Goal: the biaxial strain in the (100) plane at which the volume per atom of Sr2InPd2 (C2/c) reaches 27.0 Å³, within 0.1 Å³. Calculations use r2SCAN in VASP 6.6.1. Calculations can be done for 0, +1.5, +3 and +4.5 % and for no other settings.

First setting 0 %. The value comes out as 25.8 Å³. Current value: too low. Since stretching a crystal usually gives it more volume, the search moves toward +3 %. The run at +3 % gives 26.6 Å³. The last two points on a straight line give about +4.5 % for the target. The run goes to +4.5 %, the nearest option, and gives 27.0 Å³. The target was 27.0 Å³. This result is within the tolerance. No further runs are needed.

Here are the runs, in the order in which they were done.

| strain (%) | volume per atom (Å³) |
|---|---|
| 0 | 25.8 |
| 3 | 26.6 |
| 4.5 | 27.0 |